## Locating a desired value of transverse speed of sound among crystals that contain antimony

The question is which of 14 crystals that contain antimony has a transverse speed of sound of 3.331 km/s, within 0.090 km/s. The transverse speed of sound is calculated with PBE in Quantum ESPRESSO, one candidate at a time.

The table below lists the candidates together with their mean nearest-neighbour distance, taken from earlier calculations.

| candidate | structure | mean nearest-neighbour distance (Å) |
|---|---|---|
| Li2TaSbO6 | R3 | 1.983 |
| SrCa2SbN | P4/mmm | 2.681 |
| In3SbP2 | I-4m2 | 2.646 |
| GaSb | wurtzite | 2.686 |
| MnPtSb | half-Heusler | 2.698 |
| Al4SbAsP2 | R3m | 2.438 |
| MoSb | CsCl type | 2.878 |
| TaFeSb | half-Heusler | 2.578 |
| AlGa2Sb3 | P3m1 | 2.689 |
| CuPtSb | half-Heusler | 2.663 |
| Li2TaSbO6 | R-3 | 1.979 |
| Ta3Sb | Pm-3n | 2.726 |
| RuSb2 | Pnnm | 2.653 |
| Al2SbP | P-4m2 | 2.493 |

The choice was guided by earlier results for crystals that contain antimony, in which a larger mean nearest-neighbour distance usually accompanied a lower transverse speed of sound.

1. A calculation for AlGa2Sb3, the first candidate, yields 2.386 km/s.
2. Since the value falls short of the target, the next candidate is Al4SbAsP2, whose mean nearest-neighbour distance is smaller at 2.438 Å. Its result is 3.494 km/s.
3. From the last two results, a linear estimate points to a mean nearest-neighbour distance of about 2.475 Å. Among the crystals not yet calculated, Al2SbP lies nearest, at 2.493 Å, and gives 3.267 km/s.

This crystal is therefore the one that was sought, and the search ended there.